# Search over pressure for a target lattice parameter a of Si2Ge2Sn (R3m)

The task was to determine at which pressure Si2Ge2Sn (R3m) has a lattice parameter a of 4.0407 Å to within 0.0030 Å. I answered it with r2SCAN runs in the unnamed plane-wave code. In this setup, runs are possible only at 0, 1, 2 and 4 GPa.

Starting point: 0 GPa, result 4.0756 Å. The value so far is too high. Since pressure usually shortens the lattice parameters, I moved to 2 GPa, which gave 4.0389 Å. The result lies within the tolerance of the target, so no further runs are needed. By interpolation between the runs, the value would equal 4.0407 Å at about 1.90 GPa.